Finding a crystal with a target density of states near the Fermi level among crystals of space group Imm2 that contain oxygen

We search 9 crystals of space group Imm2 that contain oxygen for a density of states near the Fermi level of 0.34 states/eV per atom, within 0.01 states/eV per atom, and calculate the density of states near the Fermi level for one candidate at a time with r2SCAN in VASP 6.6.1. Before these calculations, we relax the crystal structures with PBEsol.

Each candidate comes with a known mean atomic mass, listed in the table below.

```json
[
  {"candidate": "Ti3SnO4", "mean atomic mass (u)": 40.8},
  {"candidate": "SrCaRu2O6", "mean atomic mass (u)": 42.6},
  {"candidate": "SrCuPbO3", "mean atomic mass (u)": 67.7},
  {"candidate": "TiNbO4", "mean atomic mass (u)": 34.1},
  {"candidate": "Ti3SiO4", "mean atomic mass (u)": 29.5},
  {"candidate": "Hf3SiO4", "mean atomic mass (u)": 78.4},
  {"candidate": "ZrRuSnPbO6", "mean atomic mass (u)": 61.4},
  {"candidate": "Zr3SiO4", "mean atomic mass (u)": 45.7},
  {"candidate": "BaSrRu2O6", "mean atomic mass (u)": 52.3}
]
```

Earlier results for crystals of space group Imm2 that contain oxygen show that those with a higher mean atomic mass mostly have a lower density of states near the Fermi level. I use this to guide the choice.

The first candidate is ZrRuSnPbO6, and its density of states near the Fermi level is 0.23 states/eV per atom. This is below the target, so we pick a crystal with a lower mean atomic mass next: Zr3SiO4, with a mean atomic mass of 45.7 u. It gives 0.34 states/eV per atom. That is close enough to 0.34 states/eV per atom, and the search ends with this crystal.